## Determination of the biaxial strain in the (001) plane that sets the minimum direct gap of BaSrZrSnO6 (F-43m)

This search looks for the biaxial strain in the (001) plane that gives BaSrZrSnO6 (F-43m) a minimum direct gap of 5.275 eV, allowing 0.020 eV. All runs are done in VASP with mBJ. Structural relaxation was done in advance, with PBEsol. The settings at which a run can be performed are -0.8, 0, +0.8 and +1.6 %, and no intermediate values are available.

The first run, at -0.8 %, gives 5.554 eV. Because the starting setting lies at the edge of the range and its result is too high, the remaining settings all lie on one side. Of these, +0.8 % is run next and yields 5.265 eV.

With this result inside the tolerance of the target, the search is complete. By interpolation, the value would equal 5.275 eV exactly at about +0.745 %.